Task: find the pressure that brings the density of states near the Fermi level of InCuO2 (P4mm) to 0.28 states/eV per atom (tolerance 0.01 states/eV per atom). Method: PBE, program: Quantum ESPRESSO. The set of settings for which results can be obtained is limited to 0, 1.5, 3 and 6 GPa.

At 0 GPa, the first run yields 0.37 states/eV per atom. The first run, made at the end of the available range, gave too high a value. This leaves the settings on one side only. Of these, 3 GPa is next, and it yields 0.32 states/eV per atom. A straight line through the last two runs reaches the target at about 5.4 GPa. The nearest available setting is 6 GPa, which gives 0.28 states/eV per atom. The tolerance is met, so no further run is needed.